We search 15 crystals that contain zirconium for one with an elastic constant C13 of 42.0 GPa within 5.0 GPa, calculating elastic constant C13 with PET-MAD-S 1.6 in UPET for one candidate at a time.

From earlier calculations, the candidates have the following mean nearest-neighbour distances:

```
candidate            mean nearest-neighbour distance (Å)
ZrHf2PC (R3m)                                     2.4066
Zr2Ti2CN3 (R-3m)                                  2.2066
ZrHfVN3 (P3m1)                                    2.1804
Ba2ZrHfS6 (P-3m1)                                 2.7234
CaZrPd4Bi2 (R-3m)                                 2.7719
ZrV3C4 (R-3m)                                     2.1328
Zr2HfTi2N5 (I4/mmm)                               2.1877
ZrHfMo2N4 (P-6m2)                                 2.2041
ZrTaSi2 (R-3m)                                    2.5887
Zr2Hf2CN2 (I-4m2)                                 2.2537
Zr2Ge2PI (P4mm)                                   2.7330
RbKZrF6 (P-3m1)                                   2.1928
ZrHfSi2S8 (P422)                                  2.2552
SrZrPt2Bi2 (R3m)                                  2.7974
Zr2HfAl2N5 (R-3m)                                 2.1375
```

Among crystals that contain zirconium, previous calculations indicate that those with a larger mean nearest-neighbour distance mostly have a lower elastic constant C13, which is used to select the next candidate. The first calculation, for ZrHf2PC, yields 70.9 GPa. The next candidate, ZrTaSi2, has a larger mean nearest-neighbour distance of 2.5887 Å, chosen because the last result was too high. Its result is 122.3 GPa. ZrTaSi2 departs from the assumed trend, so factors other than mean nearest-neighbour distance also contribute. The search continues. Since the result is too high, the next candidate has a larger mean nearest-neighbour distance. SrZrPt2Bi2, with 2.7974 Å, gives 40.6 GPa. This is the crystal that was sought, and the search ends.